The mean nearest-neighbour distance of BN (zinc blende) should come to 1.5371 Å, within 0.0010 Å. Calculations in VASP with PBEsol show at which strain along [110] under uniaxial stress this happens. Runs are possible only at -3, -2, -1 and 0 %.

Starting at −2 %, the calculation returns 1.5454 Å. The value so far is too high. Since stretching a crystal usually moves its atoms apart, the next run uses −3 %. It gives 1.5374 Å. The result is close enough to the target of 1.5371 Å. The search stops here.